The question here is which of the 15 crystals of space group Pmmm comes to a density of states near the Fermi level of 0.173 states/eV per atom, to within 0.020 states/eV per atom. Calculations are done one candidate at a time, with LAK in VASP.

For reference, the mean atomic mass of every candidate is given below.

| candidate | mean atomic mass (u) |
|---|---|
| TaNbSi2 | 82.5 |
| Zr2SiGe | 70.8 |
| TaVSi2 | 72.0 |
| TaAlB4 | 41.9 |
| Ta2SiGe | 115.7 |
| TiPtSi2 | 74.8 |
| AlCu3 | 54.4 |
| NbCoIrRu | 111.3 |
| Ta2Co3Ru3 | 105.2 |
| TaCoIrRu | 133.3 |
| CoIrRuW | 134.0 |
| NbAlB4 | 27.2 |
| HfTi2TaSi4 | 70.9 |
| Hf2SiGe | 114.4 |
| HfTaSi2 | 103.9 |

The choice was guided by earlier results for crystals of space group Pmmm: where the mean atomic mass is higher, the density of states near the Fermi level is mostly higher as well. A first calculation for AlCu3 returns 0.271 states/eV per atom. As the result exceeds the target, the next candidate has a lower mean atomic mass. TaAlB4 (41.9 u) yields 0.165 states/eV per atom. The search ends with this crystal, whose result is within the tolerance.